The aim is to find the strain along [100] under uniaxial stress at which the volume per atom of Ba2BiSbS6 (C2/m) reaches 27.796 Å³, within 0.020 Å³. Calculations with SevenNet-0 in SevenNet answer this. Runs were possible only at the settings 0, +1.5, +3 and +4.5 %.

The first run, at 0 %, gives 27.583 Å³.

The value obtained so far is too low. Since stretching a crystal usually gives it more volume, the search moves to +3 %. This run gives 27.810 Å³.

This is close enough to the target value of 27.796 Å³. The search therefore ends.

An interpolation between the runs places an exact value of 27.796 Å³ near +2.81 %.